Among 11 crystals that contain cadmium, we look for a minimum direct gap of 1.22 eV, within 0.09 eV. Calculations with SCAN in GPAW test the candidates one after another. All structures come from an earlier relaxation with r2SCAN.

The table lists the known mean atomic mass of each candidate:

| candidate | mean atomic mass (u) |
|---|---|
| ZnCd3SeS3 (Pm) | 72.2 |
| ZnCdTe2 (P3m1) | 108.2 |
| CaMg2CdS4 (Cm) | 41.2 |
| CaMg2CdSe4 (Cm) | 64.6 |
| Cd3HgS4 (P3m1) | 83.3 |
| BaCdAsF (P4/nmm) | 85.9 |
| ZnCdO2 (P3m1) | 52.4 |
| Cd2HgSe3 (P3m1) | 110.4 |
| Ca2CdH6 (I4/mmm) | 22.1 |
| ZnCdGe2O6 (R3) | 41.9 |
| ZnCdSn2O6 (R3) | 51.1 |

We can use a trend here. Earlier results for crystals that contain cadmium show that the minimum direct gap is mostly smaller where the mean atomic mass is higher. This points to the next candidate.

Candidate one is ZnCdGe2O6. Its calculated minimum direct gap is 2.64 eV. Too high. We move to a higher mean atomic mass and pick BaCdAsF (85.9 u). The result is 1.23 eV. The result matches 1.22 eV within the tolerance. The search among the crystals stops here.